### Finding the pressure that gives Ti3Nb2N5 (R-3m) a target lattice parameter c

The task was to determine at which pressure Ti3Nb2N5 (R-3m) has a lattice parameter c of 37.826 Å to within 0.030 Å. I answered it with PET-OMat-S runs in UPET 0.3.1. In this setup, runs are possible only at 0, 3, 6 and 12 GPa.

I started at 0 GPa and obtained 38.129 Å.

At this point the result is too high. I know that pressure usually shortens the lattice parameters, so the next setting to try is 6 GPa. It gave 37.831 Å. The result lies within the tolerance of the target, so no further runs are needed.